Finding the thickness of a film with (10-10) faces that gives MgSc2N (P6_3/mmc) a chosen mean nearest-neighbour distance

At which thickness of a film with (10-10) faces does the mean nearest-neighbour distance of MgSc2N (P6_3/mmc) reach 2.398 Å, within 0.002 Å? Calculations with PBEsol in the unnamed plane-wave code answer this. Runs are possible at 5.5, 8.3, 11.1 and 13.9 Å, and not at any setting in between.

A first run is made at 11.1 Å. It gives 2.383 Å. The value is too low, but one run alone does not show the direction. A run at 8.3 Å follows and gives 2.370 Å.

The result moved further from the target, so the next setting is 13.9 Å, on the other side. It gives 2.398 Å. This meets the target of 2.398 Å within the tolerance, and no further runs are needed.

The runs described so far are gathered below, listed in the order in which they were performed.

```
thickness (Å)  mean nearest-neighbour distance (Å)
11.1                                         2.383
8.3                                          2.370
13.9                                         2.398
```